Calculations with PET-OMat-S in UPET are used to identify, among 15 crystals of space group R3 that contain germanium, a crystal with an elastic constant C33 of 251.29 GPa, within 7.00 GPa. Candidates are taken one at a time.

For each candidate, the formation energy has been determined in earlier calculations:

| candidate | formation energy (eV/atom) |
|---|---|
| Co4SiGe3 | −0.2904 |
| Ir4Si3Ge | −0.4645 |
| MnRu3Ge4 | −0.2240 |
| Si11Ge | 0.0121 |
| Fe8Si6GeSn | −0.2870 |
| Ge3Sn3N8 | 0.1760 |
| IrRu3Ge4 | −0.2432 |
| Ru4Ge3Sn | −0.1590 |
| Ru4SiGe3 | −0.3307 |
| Co3PdSi3Ge | −0.4102 |
| Pd4Si3Ge | −0.3652 |
| Co3NiSi3Ge | −0.4590 |
| Ge7Sn5 | 0.0365 |
| FeCo3Si3Ge | −0.4652 |
| Ti4Si3Ge | −0.5153 |

Previous results for crystals of space group R3 that contain germanium show formation energy and elastic constant C33 varying in opposite directions in most cases, those with a higher formation energy having a lower elastic constant C33. This was used to direct the search.

The first candidate is Co4SiGe3, with a calculated elastic constant C33 of 294.71 GPa. Since the result is too high, MnRu3Ge4 is chosen next for its higher formation energy of −0.2240 eV/atom. Its calculated value is 246.68 GPa. As the result lies within the tolerance, the search ended with this crystal.